Searching among crystals of four elements for a set value of mean nearest-neighbour distance

This search covers 14 crystals of four elements. The target is a mean nearest-neighbour distance of 2.5667 Å, within 0.0300 Å. PBE calculations in VASP 6.6.1 are run for one candidate at a time.

For every candidate, the mean atomic mass is known in advance. It is listed below.

| candidate | structure | mean atomic mass (u) |
|---|---|---|
| Zn3Ge3P4F4 | Imm2 | 43.9 |
| MgCu2SiO4 | P-3m1 | 30.4 |
| Al2Ga2SbN3 | P3m1 | 44.6 |
| Zn2Cd2Te3Se | Fmm2 | 102.2 |
| Li2HIO | Pnma | 31.6 |
| Li2HgSi2O6 | R-3 | 33.3 |
| AlBBi2O6 | P4/mmm | 55.2 |
| TaNbMo2P4 | Imm2 | 73.7 |
| Sr2NiTeO6 | C2/m | 45.8 |
| Li2MoSnO6 | R3 | 32.5 |
| HfSi2GeO8 | I-4m2 | 36.3 |
| Ga2In3As3N2 | Cm | 73.7 |
| BeHg2SeS2 | P3m1 | 92.2 |
| V7WCN5 | Amm2 | 44.5 |

The choice of candidates follows a trend seen in earlier results for crystals of four elements. In these, a higher mean atomic mass usually comes with a larger mean nearest-neighbour distance.

The search begins with Al2Ga2SbN3, which gives a mean nearest-neighbour distance of 2.0418 Å.

This is too low. A crystal with a higher mean atomic mass is next: BeHg2SeS2, with 92.2 u. It gives 2.3603 Å.

The result falls short of the target. So we choose Zn2Cd2Te3Se, whose mean atomic mass is higher at 102.2 u. Its result is 2.6326 Å.

The search does not find the wanted crystal. Its mean atomic mass is expected between 92.2 u and 102.2 u, according to the results and the guiding rule. No untried candidate has a mean atomic mass in that interval. The best result so far belongs to Zn2Cd2Te3Se, with 2.6326 Å. This conclusion rests on three runs in total.